# Screening crystals of space group Ia-3 for volume per atom

Calculations with MACE-MPA-0 in MACE, carried out for one candidate at a time, are used to find which of 14 crystals of space group Ia-3 has a volume per atom of 21.674 Å³ within 0.700 Å³.

Already known for all candidates is the mean atomic mass, shown in the table below.

| candidate | mean atomic mass (u) |
|---|---|
| C | 12.01 |
| Sn | 118.71 |
| Al2O3 | 20.39 |
| In2O3 | 55.53 |
| In2Se3 | 93.31 |
| Ge | 72.63 |
| In2S3 | 65.16 |
| Cd3As2 | 97.41 |
| Zn3P2 | 51.62 |
| Hg3P2 | 132.74 |
| Si | 28.09 |
| Y2O3 | 45.16 |
| Ga2O3 | 37.49 |
| Mg3P2 | 26.97 |

For crystals of space group Ia-3, previous results show a larger volume per atom in most cases where the mean atomic mass is higher. This relation directs the search. For the first candidate, Si, the calculation gives 18.407 Å³. A result below the target calls for a crystal with a higher mean atomic mass. The next candidate, Ga2O3 (37.49 u), gives 10.303 Å³. The result for Ga2O3 moved away from the target, contrary to the rule of thumb, so the mean atomic mass does not determine the outcome alone. The search continues. Since the result is too low, In2Se3 is chosen next for its higher mean atomic mass (93.31 u). Its calculation yields 27.483 Å³. The last two results, taken on a straight line, point to a mean atomic mass of about 74.44 u. The closest remaining crystal, Ge with 72.63 u, gives 21.709 Å³. This crystal thus meets the target of 21.674 Å³ within the tolerance and ends the search after four runs.